Calculations with r2SCAN+rVV10 in VASP are used to find the strain along a shortest lattice vector under uniaxial stress at which the work function of ReWMo2S8 (single layer) equals 4.215 eV within 0.007 eV. Geometries come from a prior relaxation with r2SCAN. Only the settings -2, -1, 0, +1 and +2 % are available for calculation, and no values in between can be run.

Starting at 0 %, the result is 4.242 eV. Since the result is too high and a single run says nothing about direction, -1 % is tried next. The result is 4.213 eV. That result is within the tolerance, and the search stops after two runs.